The question is which of 16 crystals of four elements has an effective hole mass of 1.43 mₑ, within 0.08 mₑ. I answer it by calculating the candidates one after another with r2SCAN in the unnamed plane-wave code.

I start from earlier calculations, which give the minimum direct gap for every candidate:

```
candidate   structure  minimum direct gap (eV)
ZnCdSi2As4        I-4                    1.297
MgTi2GeO6          R3                    2.229
Cd2AgCCl       P4/mmm                    1.034
AlInBP3            Cm                    1.016
B3SbAsP          P3m1                    1.648
Al3GaInAs5        R3m                    0.944
Y6AlInN8         C2/m                    1.258
LaYV2O8           I-4                    3.324
Al2GaInSb4      P-4m2                    0.857
AlGa2InP4        Amm2                    1.728
Zn3CdSeS3         R3m                    2.003
SiGeSn2O8        Cmmm                    2.313
Al5GaAs3P3       P3m1                    1.994
Zn2AlInO5    P6_3/mmc                    2.147
Zr2GeSnO8       I-42m                    3.382
GaAuSiSe4         I-4                    1.580
```

For crystals of four elements, the effective hole mass is mostly larger where the minimum direct gap is larger, according to earlier results. This guided my choice.

First I calculated Zn3CdSeS3, and the effective hole mass is 0.41 mₑ.

Since the result is too low, I moved to LaYV2O8, whose minimum direct gap is larger at 3.324 eV. The result is 2.30 mₑ.

Above target, so the next candidate is SiGeSn2O8, with a smaller minimum direct gap of 2.313 eV. It gives 1.40 mₑ.

This crystal meets the target of 1.43 mₑ, and I stopped the search here.